For GeSeS (Pc), we vary the share of Ge replaced by Si and calculate the density with PET-OMAD-S+D3(BJ) in UPET until it meets 4.12 g/cm³, within 0.05 g/cm³. The search is limited to the settings 0, 25, 50, 75 and 100 %.

A first run at 50 % returns 3.99 g/cm³.

This is too low, and one run does not show which way to move, so the second run goes to 75 %. It gives 3.76 g/cm³.

A straight line through the last two runs reaches the target at about 36 %. The nearest available setting is 25 %, which gives 4.22 g/cm³.

Both neighbouring settings, 25 % and 50 %, miss the tolerance, although their results lie on either side of the target of 4.12 g/cm³. Of the two, 25 % is closer, with 4.22 g/cm³. A linear estimate puts the target at about 36 %.